It was to be found which of 11 crystals of space group Cmmm reaches a minimum direct gap of 5.3 eV, within 0.1 eV. For this, the candidates were calculated one at a time with HSE06@PBE, using GPAW. All structures used here had first been relaxed with PBEsol. The mean atomic mass is already known for every candidate and is listed below:

| candidate | mean atomic mass (u) |
|---|---|
| ZrSiO4 | 30.6 |
| NbGaO4 | 37.8 |
| Cs2Pb2BrCl5 | 93.7 |
| ZnCdF4 | 42.3 |
| Mg3ZnS4 | 33.3 |
| SiGe2PbO8 | 42.4 |
| ZrSiGe2O8 | 32.7 |
| Mg3ZnO4 | 25.3 |
| GeSn3O8 | 46.4 |
| Mg3ZnSe4 | 56.8 |
| InTl2Br3 | 127.2 |

Among crystals of space group Cmmm, earlier results indicate that the minimum direct gap is mostly smaller where the mean atomic mass is higher. This served as a guide in the search. The first calculation was done for Mg3ZnS4 and gave a minimum direct gap of 2.5 eV. Too low, so the search moved to a lower mean atomic mass, choosing Mg3ZnO4 at 25.3 u. It gave 5.4 eV. The tolerance is met, so this is the crystal that was being looked for.